Finding the share of Ge replaced by Si that gives Ge3N4 (Fd-3m) the right lattice parameter a

At what share of Ge replaced by Si does Ge3N4 (Fd-3m) arrive at a lattice parameter a of 8.2023 Å, give or take 0.0200 Å? The search below answers this with PET-MAD-S 1.6 calculations in UPET 0.3.1. Because runs can only be performed at 0, 33.3, 50, 83.3 and 100 %, the question comes down to choosing among these settings.

To begin with, a run at 50 % gives 7.9671 Å. This result is below the target, and one run alone cannot show which way the setting should move, so the next run is made at 83.3 %, giving 7.8081 Å. A straight line through the last two runs reaches the target at about 1 %. The nearest available setting is 0 %, which gives 8.2061 Å. The result sits close enough to the target to count as a hit, and the search finishes after three runs.